Co5RuW2 (Amm2): finding the strain along [010] under uniaxial stress that gives a chosen volume per atom

Which strain along [010] under uniaxial stress brings the volume per atom of Co5RuW2 (Amm2) to 11.339 Å³, within 0.020 Å³? Calculations with LDA, carried out in SIESTA, settle this. Only the settings -3, -1.5, 0, +1.5 and +3 % can be computed.

At 0 %, the calculation yields 11.414 Å³. The value so far is too high. It is known that stretching a crystal usually gives it more volume. The next setting is therefore -3 %, on the side this points to. It gives 11.251 Å³.

By a linear estimate, the target lies at about -1.4 %. The closest setting we can use is -1.5 %, which gives 11.334 Å³. At -1.5 %, the value of 11.334 Å³ lies within the tolerance. The search ends after three runs.